This memo describes a search for the biaxial strain in the (001) plane at which CoNi2RuSi8 (P2/m) has a volume per atom of 13.499 Å³, with a tolerance of 0.030 Å³. The calculations use PET-OMat-S in UPET 0.3.1. Calculations are available only at the following settings: -2.4, -1.2, 0, +1.2 and +2.4 %.

A first calculation at 0 % yields 13.688 Å³. The value so far is too high. Since stretching a crystal usually gives it more volume, the next run uses -2.4 %, which gives 13.494 Å³. This is within tolerance. The setting -2.4 %, giving 13.494 Å³, is therefore accepted after two runs. By interpolation between the runs, a value of exactly 13.499 Å³ corresponds to about -2.34 %.